Determination of the biaxial strain in the (010) plane at which YScTa2O8 (P2) attains a specified minimum direct gap

Calculations with r2SCAN, carried out in VASP, were used to determine the biaxial strain in the (010) plane at which the minimum direct gap of YScTa2O8 (P2) equals 4.71 eV within 0.01 eV. Calculations are available only at the following settings: -0.75, 0, +0.75 and +1.5 %.

At -0.75 %, the initial calculation yields 4.74 eV. The search began at the end of the range of settings. That result exceeded the target, which leaves settings in only one direction. Accordingly, +0.75 % followed, with a result of 4.66 eV.

A linear estimate from the last two results places the target near -0.19 %. The closest setting, 0 %, gives 4.71 eV. The result is close enough to 4.71 eV, so no further runs are needed. The search took three runs.